## Candidates for a given ionisation energy from single layers

This search covers 10 single layers. The target is an ionisation energy of 6.097 eV, within 0.090 eV. WC calculations in Quantum ESPRESSO are run for one candidate at a time. The crystal structures were relaxed beforehand with PBEsol.

The band gap of each candidate is known from earlier calculations. The values are listed below.

| candidate | band gap (eV) |
|---|---|
| AsI3 | 2.236 |
| GeS | 1.228 |
| CdGeCl6 | 2.651 |
| SnBi2Te4 | 0.706 |
| Pt3Se4S2 | 1.458 |
| CdPbBr4 | 2.959 |
| CdGeBr6 | 1.540 |
| Pt3SnSe8 | 0.979 |
| CdGeI6 | 0.366 |
| MnBiSbTe4 | 0.366 |

Earlier results for single layers show that those with a larger band gap mostly have a higher ionisation energy. This trend guides the choice of candidates.

The calculation for CdPbBr4 comes first. It yields 6.693 eV.

The target is lower than this result. A candidate with a smaller band gap is therefore chosen. AsI3, at 2.236 eV, gives 6.131 eV.

This is the crystal that was looked for. No further candidates need to be checked.